The aim is to find the biaxial strain in the (0001) plane at which the density of AlGaSbP (R3m) reaches 4.05 g/cm³, within 0.01 g/cm³. This is determined with PBE calculations in Quantum ESPRESSO. Runs are available at -1, 0, +1 and +2 % and at no intermediate or further settings.

At 0 %, the first calculation gives 4.12 g/cm³.

Because stretching a crystal usually lowers its density, a value that is too high indicates which side to search. The next setting was +1 %, and the result was 4.05 g/cm³.

This is sufficiently close to the target of 4.05 g/cm³, so the search ends after two runs.